A crystal with a target mean nearest-neighbour distance among crystals of four elements

The aim is to find which of 11 crystals of four elements has a mean nearest-neighbour distance of 2.392 Å, within 0.030 Å. The mean nearest-neighbour distance is calculated for one candidate at a time, with PBEsol in VASP 6.6.1.

The mean atomic mass of each candidate is already known and listed below.

```
candidate            mean atomic mass (u)
ZrHfSi2O8 (I-4)                     37.82
HfV2CN2 (P3m1)                      53.40
Co2Pt2SnSb (R3m)                   124.75
Mn2Al2SiGe (P4/nmm)                 44.09
Cd4TeSeS2 (Pm)                      90.04
Al2Ga4As5P (P1)                     61.54
Ag2AsPN4 (I-4)                      47.21
In4CdP4S (R3m)                      72.76
Zn3HgSe2S2 (Pmm2)                   77.35
CsLiNb2O6 (R32)                     42.17
TiGe2SnO6 (P4mm)                    40.78
```

Earlier results for crystals of four elements show that those with a higher mean atomic mass mostly have a larger mean nearest-neighbour distance. This guides the choice of candidates. The first candidate is Ag2AsPN4. Its mean nearest-neighbour distance comes out as 1.841 Å. A result that is too low calls for a higher mean atomic mass. The candidate Zn3HgSe2S2 has 77.35 u. It yields 2.392 Å. The result meets the target of 2.392 Å within the tolerance. This crystal is the one sought, and the search ends after two runs.